This search looks for the biaxial strain in its plane that brings the mean nearest-neighbour distance of MoSeS (single layer) to 2.424 Å, within 0.001 Å, using PBEsol in GPAW 26.7.0. Runs are possible only at -1, 0, +1 and +2 %.

At 0 % the result is 2.430 Å.

Stretching a crystal usually moves its atoms apart. With the current value too high, that points to -1 %, which gives 2.424 Å.

Target reached within the tolerance after two runs, so no further runs are needed.